13 point defects in crystals that contain oxygen are candidates. Goal: defect formation energy 2.97 eV within 0.40 eV. The defect formation energy of each is computed in turn with PBE in GPAW 26.7.0. Previously calculated outward shifts of the neighbours of the candidates are as follows.

```
candidate,crystal structure,defect,mean outward shift of neighbours (Å)
HfTiO4,P2_1/m,"O vacancy (next to 2 Hf and 1 Ti), cell of 23 atoms",-0.06
BPO4,I-4,"B vacancy, cell of 29 atoms",0.13
La2TiBiO6,R3,"La vacancy (site 2 of 2), cell of 29 atoms",0.35
SnO2,P4_2/mnm,"Sn vacancy, +3% biaxial strain in the (001) plane, cell of 23 atoms",0.14
AlInCdO4,R3m,"Al vacancy, cell of 27 atoms",0.21
MgGeO3,Cm,"Mg vacancy (6-fold site), cell of 29 atoms",0.18
CaCdH4O4,–,"H vacancy (site 2 of 2), sheet, cell of 19 atoms",0.11
SiGe3O8,P2/m,"Si vacancy, cell of 47 atoms",0.17
ZrHfO4,P-4m2,"O vacancy (next to 2 Zr), cell of 23 atoms",-0.06
Mg2GeSnO6,R3,"Mg vacancy (site 2 of 2), cell of 39 atoms",0.15
KCaCO3F,P-6m2,"K vacancy, cell of 27 atoms",0.13
Hf2SiSnO8,I-4m2,"Hf vacancy (8-fold site), cell of 23 atoms",0.28
GeSnO4,Cmmm,"O vacancy (next to 2 Ge and 1 Sn), cell of 23 atoms",-0.17
```

For point defects in crystals that contain oxygen, earlier results indicate that outward shifts of the neighbours and defect formation energies mostly rise together. Candidates are chosen accordingly. Candidate 1, the Mg vacancy in MgGeO3: defect formation energy 7.06 eV. Above target. The H vacancy in CaCdH4O4, whose outward shift of the neighbours is smaller at 0.11 Å, gives 2.93 eV. This crystal matches the target of 2.97 eV. The search ends after two runs.